## Finding a crystal with a chosen ionisation energy among films that contain gallium

Among 11 films that contain gallium, one with an ionisation energy of 7.16 eV is sought. The tolerance is 0.10 eV. Calculations run one by one with GPAW 26.7.0 and PBEsol+D3(BJ). Before these calculations, all structures were relaxed with PBEsol. The following table shows the band gap for each candidate. The values come from earlier calculations.

| candidate | crystal structure | film | band gap (eV) |
|---|---|---|---|
| GaSb(10-10) | wurtzite | 7.5 Å | 0.553 |
| Ga3Sb2P(10-10) | – | 11 Å, P at the surface | 0.432 |
| Ga2SbAs(11-20) | – | 8 Å, As at the surface | 0.806 |
| GaN(110) | zinc blende | 11.1 Å | 1.646 |
| AlGaO3(11-20) | R3c | 9.8 Å | 2.288 |
| Ga3InO6(100) | – | 12 Å, In at the surface | 2.127 |
| Ga2O3(100) | – | 12 Å, Ga at the surface | 2.189 |
| AlGaSbAs(11-20) | R3m | 10.5 Å | 0.487 |
| AlGa2P3(100) | I-4m2 | 7.7 Å | 1.228 |
| Ga4Sb2AsP(11-20) | – | 8 Å, P at the surface | 0.845 |
| Al2GaAsP2(11-20) | P3m1 | 5.9 Å | 0.314 |

Earlier results for films that contain gallium show a trend. Those with a larger band gap mostly have a higher ionisation energy. This guides the choice of candidate.

The calculation for AlGa2P3(100) comes first. Its ionisation energy is 5.46 eV.

This is below the target. The next candidate should have a larger band gap. The choice is AlGaO3(11-20) (2.288 eV), which gives 7.12 eV.

With this result the search is complete after two runs. This crystal is the answer.